Crystals that contain barium screened for a target formation energy

There are 9 crystals that contain barium to choose from. The aim is a formation energy of −1.173 eV/atom, within 0.080 eV/atom. Candidates are calculated one after the other with r2SCAN in VASP 6.6.1. For each candidate, the mean nearest-neighbour distance has already been calculated. We collect these values here.

```
candidate            mean nearest-neighbour distance (Å)
Ba2AlOsS6 (Fm-3m)                                   2.57
BaHfSi3O9 (P-6c2)                                   1.73
BaSr2Zr2SnO9 (Cmmm)                                 2.23
Ba3SbN (P6_3/mmc)                                   2.90
Ba2NF (R-3m)                                        2.80
BaTiAl2O6 (R32)                                     1.92
BaSrNb2O6 (P4/mmm)                                  2.19
BaTiPbO4 (I4mm)                                     2.16
BaMgAsF (P4/nmm)                                    2.66
```

For crystals that contain barium, earlier results indicate that the mean nearest-neighbour distance and the formation energy tend to rise together. This informs which candidate to try.

1. First, BaTiAl2O6 is calculated. Its formation energy is −2.991 eV/atom.
2. The result lies below the target. We therefore turn to a crystal with a larger mean nearest-neighbour distance: BaMgAsF, at 2.66 Å. Its value is −2.337 eV/atom.
3. Too low. We move to a larger mean nearest-neighbour distance and select Ba3SbN, with 2.90 Å. There the value is −1.108 eV/atom.

The search is complete after three runs. This is the crystal sought.